To find the biaxial strain in the (0001) plane that gives Ba3Nb2PbO9 (P6_3/mmc) an in-plane stress of 0.9 GPa (within 0.2 GPa), I ran a series of PET-OMAD-S calculations in UPET 0.3.1. Of all the settings one might want, only -1, -0.5, +0.5 and +1 % can actually be computed.

A first run at +1 % comes out at 1.5 GPa. So far the result is too high, and because more stretching needs more tensile stress, the search moves to +0.5 %. That run gives 0.8 GPa. That counts as a match for the target, and the search is finished after two runs.